**Screening crystals that contain aluminium for a target volume per atom**

Which of 10 crystals that contain aluminium reaches a volume per atom of 20.8 Å³ within 0.5 Å³? We answer this by calculating each candidate in turn with PET-MAD-S 1.6 in UPET.

We start from the mean atomic mass, which the table gives for each candidate.

```
candidate       structure  mean atomic mass (u)
Al2O3              I4/mmm                    20
TiAlWC              P-6m2                    68
AlAsPN                R3m                    37
Al2HgS4               I-4                    55
Zr10AlGaPb6         P-31m                   125
Lu3AlC              Pm-3m                   113
AlGaAg2O4           P-3m1                    47
Sc3AlN4              R-3m                    27
LaAl2BiO6           I-42m                    50
Al2W         antifluorite                    79
```

Earlier results for crystals that contain aluminium show that those with a higher mean atomic mass mostly have a larger volume per atom. This guides the choice of candidates.

For AlGaAg2O4, the first candidate, we obtain a volume per atom of 11.5 Å³. The result falls short of the target. We therefore pick Lu3AlC, whose mean atomic mass is higher at 113 u, and obtain 20.7 Å³. The search therefore ends with this crystal after two runs.